Calculations at the PET-OMat-S level in UPET are used here to find at which biaxial strain in the (10-10) plane the volume per atom of ZrTiN2 (P-6m2) equals 11.206 Å³, within 0.020 Å³. We can run the calculations at 0, +1, +2 and +3 %, and at no other settings.

The first run, at 0 %, gives 10.911 Å³.
So far the result is too low. It is known that stretching a crystal usually gives it more volume. Following this, the search moves to +1 % and obtains 11.058 Å³.
From the last two runs, a straight line puts the target at about +2.0 %. Closest to that is +2 %, with a result of 11.207 Å³.
Here the result falls within the tolerance around the target 11.206 Å³, and the search ends.